Target minimum direct gap among crystals that contain caesium

The minimum direct gap was to come to 6.9 eV, within 0.2 eV, for one of 13 crystals that contain caesium. The candidates were calculated singly with LDA in VASP. Relaxation of the structures had been done with r2SCAN, ahead of the calculations listed here. Each candidate's mean atomic mass, known beforehand, is given in the table below.

| candidate | structure | mean atomic mass (u) |
|---|---|---|
| CsCdBr3 | P6_3/mmc | 97 |
| Cs2NaAlF6 | Fm-3m | 43 |
| CsI3 | Pnma | 128 |
| Cs3AlF6 | Fm-3m | 54 |
| Cs2BiSbO4 | C2 | 83 |
| CsReO4 | I4_1/amd | 64 |
| CsNaGe2Br6 | Pm | 78 |
| CsRbGe2Br6 | Pm | 84 |
| Cs2SeBr6 | Fm-3m | 92 |
| CsKGe2Br6 | Pm | 80 |
| CsRbPdBr5F | Imm2 | 83 |
| CsRbPdBr5Cl | Imm2 | 84 |
| CsTlCl3 | Fm-3m | 89 |

Earlier results for crystals that contain caesium showed that those with a higher mean atomic mass mostly had a smaller minimum direct gap. This guided the choice of candidates. The first candidate was Cs3AlF6, with a minimum direct gap of 6.2 eV. The value was below the target. A lower mean atomic mass was needed, and Cs2NaAlF6, at 43 u, gave 6.8 eV. That result was within the tolerance, and the search among the crystals ended with this one.